**Locating a desired quasiparticle mass enhancement among crystals of three elements**

To find which of 11 crystals of three elements has a quasiparticle mass enhancement of 1.3 within 0.1, I calculated the candidates one by one using w2dynamics 1.1.5 on the bands of Quantum ESPRESSO 7.5 at the PBEsol+DMFT level. The geometry of each crystal comes from a prior relaxation with PBEsol. The DMFT results are for the paramagnetic state at 600 K.

Earlier calculations provide the following values of the maximum instantaneous d-shell moment for the candidates.

```
candidate         structure  max. instantaneous moment of a d shell (μB)
Co3Ni2Cu3              P2/m                                        1.706
V2AlFe3              P4/mmm                                        1.829
MnCrB2                 P2/c                                        2.010
Fe6Si2B               P-62m                                        2.087
CaMn2P2               P-3m1                                        2.534
VSiO2                  R-3m                                        1.840
Mn2FeNi                P2/m                                        2.479
YCuO3      cubic perovskite                                        0.952
HfAlPd2              P4/mmm                                        0.738
V2Zn3Al3               C222                                        2.262
TaVSe5                  P-1                                        2.037
```

Among crystals of three elements, a larger maximum instantaneous d-shell moment has mostly gone with a larger quasiparticle mass enhancement in earlier results. This guided the choice of candidates. A first calculation for V2Zn3Al3 gave 1.9. As the result was above the target, the next candidate needed a smaller maximum instantaneous d-shell moment. VSiO2, with 1.840 μB, gave 1.8. With the result too high, a smaller maximum instantaneous d-shell moment was called for, and Co3Ni2Cu3 (1.706 μB) came next, giving 3.1. With Co3Ni2Cu3, the value moved away from the target instead of toward it, so the maximum instantaneous d-shell moment cannot be the only factor. To bring the value down, I chose HfAlPd2, whose maximum instantaneous d-shell moment is smaller at 0.738 μB. Its result was 1.0. A straight line through the last two results put the target at a maximum instantaneous d-shell moment of about 0.876 μB. Of the remaining candidates, YCuO3 came nearest (0.952 μB) and gave 1.3. This crystal is the one that was sought, and the search ended after five runs.